**Screening crystals of three elements for a specified volume per atom**

Among 10 crystals of three elements, a volume per atom of 15.744 Å³, within 0.700 Å³, is sought. Each candidate is calculated in turn with PET-MAD-S 1.6+D3(BJ) in UPET.

The candidates and their known mean atomic mass are as follows.

```
candidate         mean atomic mass (u)
AuAsF4 (Cmmm)                       58
Sn2BrN (Pmn2_1)                     83
Mg6Te5Se (P-3m1)                    72
Al2InSb3 (I-4m2)                    89
SiGe3C4 (Cm)                        37
Ga3InN4 (P3m1)                      48
GaAlAs2 (R3m)                       62
GaIn3N4 (Pm)                        59
W3MoS8 (Imm2)                       75
Hg3PbTe4 (P-43m)                   165
```

The choice is guided by earlier results for crystals of three elements: a higher mean atomic mass usually comes with a larger volume per atom.

The first candidate is Sn2BrN, with a volume per atom of 22.632 Å³. Too high. Next is a crystal with a lower mean atomic mass: AuAsF4, at 58 u. It gives 16.076 Å³. That is close enough to the target, and this crystal is the one looked for.